# Finding the biaxial strain in the (001) plane that sets the mean nearest-neighbour distance of Ca6GeSnO2 (P4/mmm)

The question is at which biaxial strain in the (001) plane the mean nearest-neighbour distance of Ca6GeSnO2 (P4/mmm) reaches 2.540 Å, within 0.002 Å. Calculations with PBEsol in VASP 6.6.1 answer it. Runs are available only at -1.2, 0, +1.2 and +2.4 %.

The first setting is 0 %. It gives 2.557 Å. So far the result is too high. Because stretching a crystal usually moves its atoms apart, the search moved to -1.2 %. That run gave 2.539 Å. The search finished after two runs. The last result is within the tolerance.